### Finding the right biaxial strain in the (001) plane for a chosen band gap in Zr2HfGeO8 (I-4)

The goal is a band gap of 7.297 eV for Zr2HfGeO8 (I-4), give or take 0.008 eV. The question is what biaxial strain in the (001) plane gets there. We use GLLB-SC calculations in GPAW 26.7.0 to find out. The structures themselves were not relaxed here. That was done before, with PBEsol. Runs were possible at a fixed set of settings only. These were -1, -0.5, 0, +0.5 and +1 %.

The search begins at 0 %, with a result of 7.250 eV. The result is below the target. We need a second point to learn the direction. At −1 %, we get 7.324 eV. Fitting a straight line to the last two runs gives about −0.64 %. So the next run is at −0.5 %. It gives 7.293 eV. That meets the target of 7.297 eV, so the search is over.